Adjusting the density of NbO2 (Cm) by varying the share of O replaced by S

We look for the share of O replaced by S that brings the density of NbO2 (Cm) to 4.37 g/cm³ within 0.01 g/cm³, calculating with rVV10 in the unnamed plane-wave code. Calculations are available only at the following settings: 0, 25, 50, 75 and 100 %.

At 0 %, the starting point, the calculation gives 5.49 g/cm³. The value obtained at the extreme setting used first is too high. This leaves only the settings on one side to be examined, beginning with 50 %, for which the calculation gives 4.56 g/cm³. The last step was not yet far enough. The next setting, 75 %, lies beyond it and gives 4.36 g/cm³. With 4.36 g/cm³, the run at 75 % meets the target. The answer is therefore 75 %, found after three runs. Between the runs, an interpolation places the exact value of 4.37 g/cm³ near 73.8 %.